Among 9 crystals of space group P-4m2, we search for one with a c-axis lattice thermal conductivity at 300 K of 64.15 W/(m K) within 3.00 W/(m K). Candidates are computed one by one using PET-OMAD-S in UPET.

As a starting point, the table below gives the Debye temperature of each candidate from earlier calculations.

| candidate | elastic Debye temperature (K) |
|---|---|
| GaInN2 | 457 |
| Cd2TeS | 177 |
| ScInN2 | 391 |
| GaInAs2 | 261 |
| AlBAs2 | 440 |
| Mg3HgS4 | 253 |
| ScAl2Ga3N6 | 602 |
| MgZnTe2 | 198 |
| HgZnTe2 | 164 |

Within crystals of space group P-4m2, previous results link a higher Debye temperature mostly to a higher c-axis lattice thermal conductivity at 300 K. The next candidate is chosen with this in mind. We begin with MgZnTe2, obtaining 9.12 W/(m K). A higher Debye temperature is needed, and GaInN2 (457 K) is calculated next, returning 64.24 W/(m K). Matching the target of 64.15 W/(m K), this crystal is the one sought, found after two runs.